Searching crystals that contain sodium for a target Young's modulus

The question here is which of 11 crystals that contain sodium has a Young's modulus of 28.1 GPa, within 4.0 GPa. The Young's modulus is calculated with PET-OMat-S in UPET, one candidate at a time. The table below lists the mean nearest-neighbour distance of each candidate, taken from earlier calculations.

```
candidate       structure  mean nearest-neighbour distance (Å)
Na3Au               Fm-3m                                 3.20
NaCl            rock salt                                 2.85
Na3LiGe8N12            Cm                                 1.92
NaNbO3                R-3                                 2.02
NaLiGaH2             I4mm                                 1.91
Na5I2Cl3             C2/m                                 2.90
Na4Cr4As3P           Pmm2                                 2.64
Na2BrCl            P4/mmm                                 2.94
NaFeBi2O6              R3                                 2.12
K4Na2Al2AsP3           Cm                                 2.81
NaNi2         cubic Laves                                 2.60
```

For crystals that contain sodium, earlier results suggest that a larger mean nearest-neighbour distance usually comes with a lower Young's modulus, and the search follows this.

First we calculate Na3Au, which gives 14.2 GPa. Too low. Moving to a smaller mean nearest-neighbour distance, the search takes Na2BrCl, at 2.94 Å, which returns 32.0 GPa. This crystal meets the target of 28.1 GPa, and the search stops after two runs.